The question is which of 10 crystals that contain tin reaches a band gap of 0.80 eV, with a tolerance of 0.03 eV. PBEsol+D3 calculations in GPAW test one candidate at a time. The crystal structures were relaxed beforehand with PBEsol.

The known mean atomic masses of the candidates are listed below.

```
candidate,structure,mean atomic mass (u)
ZnCdSn2Sb4,I-4,112.8
Ge4SnPb5C2,C2,122.4
ZnHgSnTe3,Imm2,127.9
Zn3SnSe2S2,Cmm2,67.1
ZnSnP2,I-42d,61.5
Cu3Ag3Sn2,Pmm2,94.0
GeSnO4,I-4m2,42.6
AlCu6Sn,Pmm2,65.9
SnO2,P4_2/mnm,50.2
ZnGeSn2N4,I-4,53.9
```

Earlier results for crystals that contain tin link mean atomic mass and band gap: where the mean atomic mass is higher, the band gap is mostly smaller. This rule guides the search.

1. Ge4SnPb5C2 comes first. Its band gap is 0.00 eV.
2. The result is too low. Next is ZnSnP2, whose mean atomic mass is lower at 61.5 u, and it gives 0.81 eV.

Its result matches the target of 0.80 eV within the tolerance, and the search stops after two runs.